We want to find, among 10 crystals of two elements, one whose maximum zone-centre phonon frequency without LO shift is 327.6 cm⁻¹ to within 7.0 cm⁻¹. Each candidate is calculated in turn with PBEsol in GPAW. Earlier calculations already give the volume per atom of each candidate, as listed in the table below.

| candidate | volume per atom (Å³) |
|---|---|
| AgPt3 (Cu3Au type) | 15.308 |
| ZnO (zinc blende) | 11.784 |
| VSi (Cmmm) | 12.719 |
| Al3Mo (I4/mmm) | 14.899 |
| Ti5Ni3 (P4/mmm) | 13.899 |
| TiAl2 (fluorite) | 19.398 |
| ZrSe2 (P4_2/nmc) | 23.212 |
| HgO (zinc blende) | 17.721 |
| AgCl (wurtzite) | 25.438 |
| HfSi (rock salt) | 18.694 |

To pick candidates, we rely on what earlier results for crystals of two elements show: those with a larger volume per atom mostly have a lower maximum zone-centre phonon frequency without LO shift. Starting with HfSi, the maximum zone-centre phonon frequency without LO shift is 350.4 cm⁻¹. That is too high, so a crystal with a larger volume per atom is next: TiAl2, whose volume per atom is 19.398 Å³. It gives 326.5 cm⁻¹. That matches the target of 327.6 cm⁻¹ closely enough, and this crystal is the one the search was after.